Target: a density of 9.856 g/cm³ for Hf3SnO8 (P-4m2), with a tolerance of 0.010 g/cm³. We vary the pressure and calculate each case with r2SCAN in VASP. The available runs are at 0, 2, 4 and 6 GPa only.

The first run, at 0 GPa, gives 9.752 g/cm³.
So far the result is too low. The physics helps here: pressure raises the density. Following that, we run 2 GPa and obtain 9.857 g/cm³.
This is close enough to 9.856 g/cm³, within the tolerance. The search ends after two runs.